**On the biaxial strain in the (001) plane required for a given in-plane stress of NiPt7Si5Ge3 (Pm)**

This section seeks the biaxial strain in the (001) plane that brings the in-plane stress of NiPt7Si5Ge3 (Pm) to 3.06 GPa within 0.60 GPa, using a series of PBEsol calculations in VASP. The set of settings at which calculations were possible is limited to -2.4, -1.2, +1.2 and +2.4 %.

Calculated at +2.4 %, the value is 5.72 GPa. At this stage the result is too high. It is known that more stretching needs more tensile stress, and the search therefore moves to -1.2 %. This setting gives -3.07 GPa.

A linear estimate from the last two runs places the target near +1.3 %. The closest setting that can be used is +1.2 %, and there the value is 3.01 GPa. Since this agrees with the target of 3.06 GPa to within the tolerance, the search concludes after three runs.